# Data on Ni3PdSi3Ge (Pm): biaxial strain in the (100) plane and the resulting volume per atom

At which biaxial strain in the (100) plane does the volume per atom of Ni3PdSi3Ge (Pm) come to 13.15 Å³, within 0.02 Å³? Calculations with r2SCAN in VASP are used to answer this. Calculations are available only at the following settings: -1, 0, +1 and +2 %.

The search begins at 0 %, which gives 13.00 Å³.

The next run uses +2 % and gives 13.30 Å³. This choice follows from the value so far being too low, since stretching a crystal usually gives it more volume.

Drawing a straight line through the last two results gives about +1.0 % for the target. The run is made at +1 %, the nearest available setting, and yields 13.15 Å³.

As this falls within the tolerance, the search is complete.